Among crystals with the rock-salt structure, a crystal with the wanted shear modulus

Among 10 crystals with the rock-salt structure, the aim is to find a crystal with a shear modulus of 232 GPa, within 8 GPa. The calculations use r2SCAN+rVV10 in the unnamed code and treat one candidate at a time. Values of the mean nearest-neighbour distance for all candidates come from earlier calculations and are shown here.

| candidate | mean nearest-neighbour distance (Å) |
|---|---|
| NiO | 2.0878 |
| ZrC | 2.3517 |
| TiC | 2.1604 |
| SnTe | 3.1650 |
| BN | 1.7451 |
| HfN | 2.2574 |
| TaC | 2.2269 |
| PbTe | 3.2451 |
| ScN | 2.2446 |
| PbS | 2.9707 |

Since earlier results for crystals with the rock-salt structure show that those with a larger mean nearest-neighbour distance mostly have a lower shear modulus, the mean nearest-neighbour distance of each candidate offered a guide to where its shear modulus would lie.

PbTe is calculated first. Its shear modulus is 27 GPa. The result is too low. Turning to a smaller mean nearest-neighbour distance, the next candidate is TaC (2.2269 Å), which gives 232 GPa. The search ends here, as this crystal is the one that was looked for.